The lattice parameter b of Ge7Sn (Cm) as a function of pressure

Calculations with GFN1-xTB in tblite are used to answer one question: at which pressure does Ge7Sn (Cm) reach a lattice parameter b of 4.1210 Å, within 0.0040 Å? The choice is restricted. Runs are possible at 0, 0.5, 1 and 2 GPa, and not at values in between.

Our first run is at 0 GPa. It yields 4.1530 Å. Here the result is too high. Since pressure usually shortens the lattice parameters, we can tell where to look rather than guess. The next run uses 1 GPa, and it yields 4.1330 Å.

Following the straight line through the last two runs leads to about 1.60 GPa. So the next run is at 2 GPa, which yields 4.1145 Å. The search ends without a match. The results for 1 GPa and 2 GPa bracket 4.1210 Å, yet neither falls within the tolerance. We keep 2 GPa as the closest, at 4.1145 Å. A linear estimate places the target near 1.65 GPa.

The runs described so far are gathered below. Each row is one run, listed in the order in which it was made.

```
pressure (GPa)   b (Å)
0               4.1530
1               4.1330
2               4.1145
```